At which share of Al replaced by Ga does the volume per atom of AlN (zinc blende) come to 11.45 Å³, within 0.05 Å³? This was determined from PBE calculations in the unnamed code. Calculations can be carried out at 0, 25, 50, 75 and 100 % only.

At 50 %, a value of 11.20 Å³ is obtained. The value is below the target. Since a single run does not show which way to go, a second one was made at 100 %, giving 11.76 Å³.

A straight line through the last two runs reaches the target at about 72 %. The nearest available setting is 75 %, which gives 11.48 Å³. This falls within the tolerance, so the search is complete after three runs.